The pressure at which the volume per atom of TaNb3C4 (C2/m) attains 11.195 Å³, to within 0.010 Å³, is to be determined. For this purpose, calculations are carried out with r2SCAN using VASP 6.6.1. The settings open to calculation are restricted to 0, 1.5, 3 and 4.5 GPa.

The starting point is 0 GPa, for which 11.225 Å³ is found.

The value obtained so far is too high. Since pressure lowers the volume per atom, the next run is made at 1.5 GPa, which gives 11.171 Å³. Although the results for the neighbouring settings 0 GPa and 1.5 GPa lie on either side of the target of 11.195 Å³, both fall outside the tolerance. The best available result is therefore that for 1.5 GPa, namely 11.171 Å³. If the result is assumed to vary linearly between 0 GPa and 1.5 GPa, the target corresponds to about 0.8 GPa.